For AlGaIn2O6 (Cm), we search for the strain along [010] under uniaxial stress that gives a minimum direct gap of 1.766 eV within 0.004 eV, calculating each setting with PBE in VASP. Keep in mind that calculations are available only at -0.8, 0, +0.8 and +1.6 %, so the answer has to be one of these settings.

The calculation at 0 % comes out at 1.740 eV. Too low. To learn which direction helps, we make a second run at -0.8 % and obtain 1.766 eV. The result lies within the tolerance, and we are done.